## Crystals that contain indium screened for a given effective electron mass

This page records a search among 10 crystals that contain indium for an effective electron mass of 0.05 mₑ, within 0.01 mₑ. Each candidate is calculated in turn with PBE in CP2K 2026.2. The crystal structures had been relaxed with PBEsol before these calculations.

For reference, band gap is listed below for all candidates, taken from calculations made earlier.

```
candidate   structure  band gap (eV)
CsInSe3        P2_1/c           1.36
LuScInN3         Imm2           1.12
AlGa4In2P7       Imm2           1.35
InAsO4         P3_121           2.43
SrAlInO4          R3m           1.79
ZnIn4CdSe8         C2           0.85
In2Ge2O7         C2/m           2.00
InAlSb2            Cm           0.53
YAl4InN6           Cm           2.25
Al3GaInAs5         Pm           0.80
```

The candidates were chosen with the help of a trend seen in earlier results for crystals that contain indium: where the band gap is larger, the effective electron mass is mostly larger as well.

First, CsInSe3 is tried, giving 0.46 mₑ.

Too high a value is found, so the search moves to a smaller band gap. For Al3GaInAs5, with 0.80 eV, 0.07 mₑ is obtained.

Since the value is too high, a smaller band gap is looked for. InAlSb2 (0.53 eV) is chosen and gives 0.05 mₑ.

The search is complete at this point. The crystal sought is this one, found after three runs.